### A worked example: pressure and the minimum direct gap of NaLiMg2F6 (Amm2)

Our question: at what pressure does the minimum direct gap of NaLiMg2F6 (Amm2) reach 7.02 eV, within 0.04 eV? We answer it with LDA calculations in GPAW 26.7.0. The crystal structures were relaxed beforehand, with r2SCAN. Keep in mind that we cannot pick any setting we like. Runs exist for 0, 2.5, 5 and 10 GPa and nothing else.

We start at 10 GPa. The result is 7.61 eV. We started at the extreme setting. The value was too high. So we can only move in one direction, and 5 GPa comes next. It gives 7.29 eV. From a straight line through the last two results, we expect the target near 0.8 GPa. The nearest setting on offer is 0 GPa. There we get 6.90 eV. A linear estimate from the last two runs puts the target near 1.5 GPa. We take the closest setting we have, 2.5 GPa. The result is 7.10 eV. None of the settings gives a result within the tolerance. The target of 7.02 eV is bracketed by the neighbours 0 GPa and 2.5 GPa. Of these, 2.5 GPa comes closest, with 7.10 eV. If we join the two results by a straight line, the target sits at about 1.5 GPa.

Below, each run appears once, in the order in which it was made.

```
pressure (GPa)  minimum direct gap (eV)
10                                 7.61
5                                  7.29
0                                  6.90
2.5                                7.10
```